The aim was to find the biaxial strain in the (100) plane at which the mean nearest-neighbour distance of TaVSi4 (P2) came to 2.476 Å, within 0.004 Å. The runs used LDA in the unnamed code. Only a fixed set of settings was available for the simulations: -1, 0, +1 and +2 %.

A first calculation at 0 % yielded 2.484 Å. With the current value too high, the search drew on a basic fact: stretching a crystal usually moves its atoms apart. Following it, the next run was made at -1 % and gave 2.464 Å. Neither of the two neighbouring settings, -1 % and 0 %, gave a result within the tolerance, even though 2.476 Å lay between their values. The best of them was 0 %, with 2.484 Å. A straight line between the two results met the target at roughly -0.4 %.